This section asks which pressure gives GaIn5As6 (P-4m2) a volume per atom of 27.97 Å³, within 0.04 Å³. Each run is a MACE-MPA-0 calculation in MACE. The calculations are limited to a fixed set of settings, namely 0, 0.5, 1 and 1.5 GPa.

Our first run is at 0 GPa and gives 28.73 Å³.

So far the value is too high. Since pressure lowers the volume per atom, the next run moves to the side that this points to, with 1 GPa, and gives 28.22 Å³.

A straight line through the last two runs reaches the target at about 1.49 GPa. The nearest available setting is 1.5 GPa, which gives 27.99 Å³.

This meets the tolerance, and the search ends here, having taken three runs in total.